## What biaxial strain in the (111) plane gives SiC (zinc blende) the volume per atom we want?

At which biaxial strain in the (111) plane does the volume per atom of SiC (zinc blende) reach 10.362 Å³, give or take 0.020 Å³? Calculations with MEAM in LAMMPS can answer that. The choice is limited to the settings that can actually be calculated, namely -1, 0, +1 and +2 %.

The first run, at +1 %, gives 10.493 Å³. Physics gives a clear hint here, since stretching a crystal usually gives it more volume. As the value so far is too high, the next step is -1 %, which yields 10.220 Å³. The linear estimate from the last two runs is about 0.0 %. The nearest setting to that is 0 %, and the run there gives 10.356 Å³. That is close enough, and the search ends.

The table below lists every run described above, in the order in which they were made.

```
strain (%)  volume per atom (Å³)
1                         10.493
-1                        10.220
0                         10.356
```